**Finding the share of Ta replaced by Ti that gives TaC (rock salt) the wanted transverse speed of sound**

This search looks for the share of Ta replaced by Ti that gives TaC (rock salt) a transverse speed of sound of 3.324 km/s, within 0.100 km/s. All runs use PET-OMAD-S in UPET 0.3.1. Only a fixed set of settings is available for runs, namely 0, 25, 50, 75 and 100 %.

Our first run is at 75 %, with a result of 4.771 km/s. The value is too high, but one run does not show the direction. We try 25 % next and get 3.652 km/s. The last two runs, joined by a straight line, point to about 10 %. So we take 0 %, the closest available setting, which gives 3.267 km/s. The target of 3.324 km/s is met within the tolerance, and the search ends here.